Using pressure to adjust the density of La2ScInO6 (P2_1/c)

The question is this. At which pressure does the density of La2ScInO6 (P2_1/c) reach 6.691 g/cm³, within 0.020 g/cm³? We answer it with calculations using PET-OMAD-S in UPET. Runs can only be made at 0, 3, 6 and 9 GPa.

Our first run is at 0 GPa. It yields 6.441 g/cm³. Here the result is too low. Since pressure raises the density, we can tell where to look rather than guess. The next run uses 3 GPa, and it yields 6.570 g/cm³. From the last two points, a straight line predicts the target at roughly 5.8 GPa. At 6 GPa, the nearest available setting, we get 6.690 g/cm³. This meets the target of 6.691 g/cm³ within the tolerance. The search took three runs.